The question is which biaxial strain in the (0001) plane brings the density of Si3N4 (P6_3/m) to 3.213 g/cm³, within 0.008 g/cm³. Calculations with PET-OMAD-S in UPET 0.3.1 answer it. Runs are possible only at -1.6, -0.8, 0, +0.8 and +1.6 %.

The search starts at 0 %. The result is 3.172 g/cm³. The value so far is too low. It is known that stretching a crystal usually lowers its density. This points to -1.6 %. The run there gave 3.250 g/cm³.

A straight line through the last two runs reaches the target near -0.84 %. The nearest available setting is -0.8 %. It gives 3.211 g/cm³. This matches the target within the tolerance. The search ends here.